The aim was to find the pressure for which the density of Co2NiRuSi8 (Cm) equals 5.22 g/cm³ to within 0.02 g/cm³. To this end, optB88-vdW calculations were run with VASP. The accessible settings are restricted to 0, 4, 8 and 12 GPa, and no runs are possible at any other value.

At 0 GPa, a value of 5.10 g/cm³ was obtained in the first run. A value that is too low has been obtained up to this point. Since pressure raises the density, the setting 4 GPa is selected next, and the result is 5.22 g/cm³. This lies within the tolerance, and the search is ended.